For MgScGaSnN4 (Pm), the biaxial strain in the (100) plane giving a band gap of 1.09 eV, to within 0.01 eV, was sought through a series of calculations with PBE in VASP 6.6.1. The available settings were limited to 0, +1.2, +2.4 and +3.6 %, and no runs were made at other values.

A first calculation at 0 % yielded 1.14 eV.

The value from the first run was too high, and that run had already used a setting at the limit of the range. This left settings on one side only. The run with +1.2 % gave 1.09 eV. The result lay within the tolerance around the target of 1.09 eV, so no further run was made.